Problem: which of the 11 crystals of four elements has a maximum zone-centre phonon frequency without LO shift of 805.01 cm⁻¹, to within 20.00 cm⁻¹? The maximum zone-centre phonon frequency without LO shift is calculated with PW91 in SIESTA 5.4.2, one candidate at a time.

For reference, earlier calculations provide the mean nearest-neighbour distance of every candidate:

```
candidate   structure  mean nearest-neighbour distance (Å)
Y4AlPd4Bi        P4/m                                2.854
GaInSbAs          R3m                                2.603
RbLaCuO3         Imm2                                2.142
Ba2SrHf3O9     P4/mmm                                2.256
MgCdTeS          P3m1                                2.589
Li2TiWO6           R3                                1.908
GaInSbP          Pmm2                                2.576
CdHgSeS          P3m1                                2.630
La4Se3S2O2       Amm2                                2.598
AlGaBiSb         P3m1                                2.733
ScZnAlPd        F-43m                                2.764
```

For crystals of four elements, earlier results show the maximum zone-centre phonon frequency without LO shift is mostly lower where the mean nearest-neighbour distance is larger. That points the way. The calculation for GaInSbAs, taken first, gives 229.90 cm⁻¹. Since the value falls short of the target, we choose a smaller mean nearest-neighbour distance: Li2TiWO6 (1.908 Å), which gives 814.79 cm⁻¹. Result: Li2TiWO6 gives 814.79 cm⁻¹, which meets the target. Two runs were needed in all.